Which of 8 crystals of space group P6_3mc that contain sulfur had a longitudinal speed of sound of 6.43 km/s, to within 0.06 km/s, was determined by calculating one candidate at a time with PET-OMat-S in UPET.

Values of the mean nearest-neighbour distance, taken from earlier calculations, were available for all candidates and are listed below.

| candidate | mean nearest-neighbour distance (Å) |
|---|---|
| CdS | 2.570 |
| ZnS | 2.359 |
| ZnHgS2 | 2.418 |
| Na6ZnSe3S | 2.678 |
| Li2SeS | 2.481 |
| HgS | 2.597 |
| ZnBeS2 | 2.176 |
| La4CdS6O | 2.594 |

Among crystals of space group P6_3mc that contain sulfur, a larger mean nearest-neighbour distance had mostly gone with a lower longitudinal speed of sound in earlier results, and the candidates were chosen accordingly. The first candidate, La4CdS6O, gave a longitudinal speed of sound of 4.43 km/s. Since the value was below the target, the search moved to a smaller mean nearest-neighbour distance with ZnS, at 2.359 Å, which gave 5.39 km/s. The value lay below the target. ZnBeS2, with a smaller mean nearest-neighbour distance of 2.176 Å, was calculated next and gave 6.43 km/s. This crystal met the tolerance, and the search stopped after three runs.